The aim of this part is to find the biaxial strain in the (001) plane at which the band gap of LaAl2BiO6 (P4_2/mcm) reaches 3.340 eV, to within 0.010 eV, using r2SCAN+D3(BJ) calculations in VASP 6.6.1. Only the settings -3, -2, -1 and 0 % were available for the runs.

The search begins at 0 %, where the result is 3.413 eV.
Run one used an end setting and came out too high. That leaves settings on one side only. Next is -1 %, which gives 3.347 eV.
That is within the tolerance, so this run concluded the search.